This workflow searches 9 carbon-doped crystals that contain nitrogen for a substitution energy of 2.81 eV, accepting results within 0.08 eV. Each candidate is calculated in turn with SevenNet-0 in SevenNet. For reference, the table below lists the change in volume per atom of every candidate, taken from earlier calculations.

| candidate | crystal structure | defect | change in volume (%) |
|---|---|---|---|
| Ti2BrN | P-6m2 | C-doped, −1% biaxial strain in the (0001) plane, cell of 36 atoms | 0.056 |
| HfTaN2 | P-6m2 | C-doped, cell of 36 atoms | 0.392 |
| Sc2InN3 | I4/mmm | C-doped, cell of 30 atoms | 1.082 |
| Ge3N4 | I-43d | C-doped, cell of 28 atoms | 0.931 |
| YSc2AlN4 | Pmmm | C-doped, cell of 32 atoms | 0.743 |
| Si5Ge7N16 | P1 | C-doped, cell of 28 atoms | 1.286 |
| MoN | P6_3/mmc | C-doped, cell of 32 atoms | 0.428 |
| YSc4N5 | R-3m | C-doped, cell of 30 atoms | 0.828 |
| Sc4In3N7 | C2/m | C-doped, cell of 28 atoms | 0.754 |

Among carbon-doped crystals that contain nitrogen, a larger change in volume per atom has mostly gone with a higher substitution energy in earlier results. The search uses this to decide which candidate to try. For the first candidate, C-doped MoN, the result is 0.40 eV. Since the value is too low, C-doped Si5Ge7N16 is tried next because of its larger change in volume per atom of 1.286 %. Its result is 2.77 eV. The value is close enough to 2.81 eV, so this is the crystal required.